# Selecting from crystals of space group R3m that contain carbon by mean nearest-neighbour distance

The candidates are 14 crystals of space group R3m that contain carbon. The goal is a mean nearest-neighbour distance of 2.35 Å, within 0.02 Å. Each candidate is calculated separately with GFN1-xTB in tblite.

The mean atomic mass of every candidate is already known and is listed below.

| candidate | mean atomic mass (u) |
|---|---|
| Si3Ge4Sn2C | 62 |
| Ge2C3 | 36 |
| Si8SnC | 36 |
| Si3Ge3PbC | 65 |
| TiSi4C5 | 22 |
| Ge5Sn4C | 85 |
| Ge5Sn2C | 77 |
| Ge4PbC5 | 56 |
| TiSi6C7 | 21 |
| SiC4 | 15 |
| TaSi7C8 | 30 |
| HfSi4C5 | 35 |
| Si6Ge2SnC5 | 35 |
| ZrSi4C5 | 26 |

For crystals of space group R3m that contain carbon, earlier results show a trend. Where the mean atomic mass is higher, the mean nearest-neighbour distance is mostly larger. The choice of candidates follows this trend.

The search begins with TaSi7C8, which gives a mean nearest-neighbour distance of 1.94 Å. Since the value is too low, the next crystal needs a higher mean atomic mass. Si3Ge3PbC has a mean atomic mass of 65 u. Its calculated value is 2.23 Å. From the two latest results, a linear estimate puts the target at a mean atomic mass of 79 u. The next candidate is Ge5Sn2C, whose mean atomic mass is 77 u. The calculation gives 2.35 Å. This crystal meets the tolerance. The search among candidates is complete.